The task was to set the pressure so that Zn2Cu4GeSnSe8 (C2) had a mean nearest-neighbour distance of 2.4039 Å, within 0.0009 Å. Calculations with r2SCAN in VASP answered it. We could run the calculations at 0, 0.5, 1 and 1.5 GPa and at no other settings.

First we tried 0 GPa. That gave 2.4219 Å. Pressure usually brings the atoms closer together. The value so far was too high, so this fixed the side to search. We ran 1 GPa and obtained 2.4098 Å. The linear estimate from the last two runs was about 1.49 GPa. The nearest setting we could use was 1.5 GPa. There the value was 2.4041 Å. The target was 2.4039 Å, and this result fell within the tolerance. The search ended.